Biaxial strain in the (0001) plane as a control of the density in NbSi5C6 (P3m1)

Using PET-OMat-S in UPET 0.3.1, we search for the biaxial strain in the (0001) plane at which NbSi5C6 (P3m1) has a density of 3.80 g/cm³, to within 0.01 g/cm³. Calculations are available only at -1.6, -0.8, 0, +0.8 and +1.6 %.

We begin at +1.6 %, which gives 3.70 g/cm³. The value so far is too low. Since stretching a crystal usually lowers its density, the next run used +0.8 %, which gave 3.75 g/cm³. A straight line through the last two runs reaches the target at about 0.00 %. The nearest available setting, 0 %, gives 3.80 g/cm³. The run at 0 % gives 3.80 g/cm³, which meets the target of 3.80 g/cm³. The search took three runs.